# Biaxial strain in the (0001) plane needed for a given density in Sc2GaN3 (P-3m1)

For Sc2GaN3 (P-3m1), the aim is to locate the biaxial strain in the (0001) plane at which the density equals 5.16 g/cm³ within 0.01 g/cm³. The runs below were done with PBE in Quantum ESPRESSO. Calculations for this entry are available only at -2.25, -1.5, -0.75 and 0 %.

Starting at 0 %, the calculation gives 5.12 g/cm³. So far the result is too low. It is known that stretching a crystal usually lowers its density, so -1.5 % is the natural next step, and it gives 5.25 g/cm³. By a linear estimate from the last two runs, the target should lie near -0.46 %. Using the closest available setting, -0.75 %, gives 5.18 g/cm³. The search ends without a setting inside the tolerance. The target of 5.16 g/cm³ lies between the results for -0.75 % and 0 %, which are neighbours among the available settings, but both miss it. The closest is -0.75 %, with 5.18 g/cm³. Interpolating linearly between them places the target at roughly -0.50 %.